### Finding a wanted minimum direct gap among crystals that contain zinc

My question here is which of 12 crystals that contain zinc reaches a minimum direct gap of 2.28 eV, with a tolerance of 0.09 eV. I answered it by calculating candidates one after another with RPBE+D3 in VASP 6.6.1. The table below gives the mean nearest-neighbour distance for each candidate, as obtained in earlier calculations.

```
candidate       structure  mean nearest-neighbour distance (Å)
MgZn2O3             I-4m2                                1.999
Mg3ZnO4              Cmmm                                2.120
MgZn2CdS4              Pm                                2.378
Mg2Zn4Te3Se3         P3m1                                2.550
Mg3ZnO4              R-3m                                2.126
Mg3ZnO4             Pm-3m                                2.137
Mg3ZnO4            P4/mmm                                2.122
ZnS           zinc blende                                2.334
MgZn2CdSe4             Pm                                2.503
MgZn2CdTe4             Pm                                2.706
ZnSe          zinc blende                                2.461
ZnCdSn2O6              R3                                2.078
```

To choose among the candidates, I rely on a trend seen in earlier results for crystals that contain zinc: where the mean nearest-neighbour distance is larger, the minimum direct gap is mostly smaller.

For MgZn2CdTe4, the first candidate, I obtain 1.13 eV. Too low. The next choice is therefore ZnSe, with a smaller mean nearest-neighbour distance of 2.461 Å. Its result is 1.42 eV. The result is below the target. Moving to a smaller mean nearest-neighbour distance, I took ZnS, at 2.334 Å, which gives 2.31 eV. This is the crystal I was looking for, so the search ends here, after three runs.